Among 8 crystals that contain tellurium, one with a Fermi velocity of 2.851 ×10⁵ m/s, within 0.200 ×10⁵ m/s, is to be found. Candidates are calculated one at a time with LDA in Elk. The crystal structures had been relaxed with a different method, r2SCAN, before these calculations. Known in advance for all candidates is the mean atomic mass, given in the following table.

```
candidate  structure  mean atomic mass (u)
YTe        rock salt                108.25
ZnPtTeSe      P4/mmm                116.76
AsTe2      CdI2 type                110.04
PdTe       NiAs type                117.01
PtTe       NiAs type                161.34
Cd2TeS        P4/mmm                 96.12
NiTe2      CdI2 type                104.63
FeTe       NiAs type                 91.72
```

Among crystals that contain tellurium, a higher mean atomic mass has mostly gone with a higher Fermi velocity in earlier results. The choice is guided by this.

A first calculation, for PtTe, gives 6.576 ×10⁵ m/s.

Above target, so the next candidate has a lower mean atomic mass: PdTe at 117.01 u, giving 5.877 ×10⁵ m/s.

The result is too high, so a crystal with a lower mean atomic mass is taken next: Cd2TeS, with 96.12 u. It gives 5.022 ×10⁵ m/s.

Since the last value exceeds the target, a candidate with a lower mean atomic mass is chosen. FeTe (91.72 u) gives 2.714 ×10⁵ m/s.

The crystal sought has been found.